Let's find, for MnGaGe (P4/nmm), the biaxial strain in the (100) plane at which the density is 7.109 g/cm³, allowing 0.008 g/cm³ either way. The calculations are done with PBE in GPAW. Before guessing, remember that the setting can only be -1, -0.5, 0, +0.5 and +1 %, because those are the runs we are able to do.

We start at 0 % and get 7.176 g/cm³. Here is the reasoning. The value is too high, and stretching a crystal usually lowers its density. Following that, we pick +0.5 % and get 7.135 g/cm³. Put a straight line through the last two results and it crosses the target around +0.82 %. The closest setting on offer is +1 %, which gives 7.093 g/cm³. Neither +0.5 % nor +1 % gets within the tolerance, even though 7.109 g/cm³ lies between their results and they are neighbouring settings. So no setting fits. +1 % is the nearer one at 7.093 g/cm³, and a straight-line estimate gives about +0.81 %.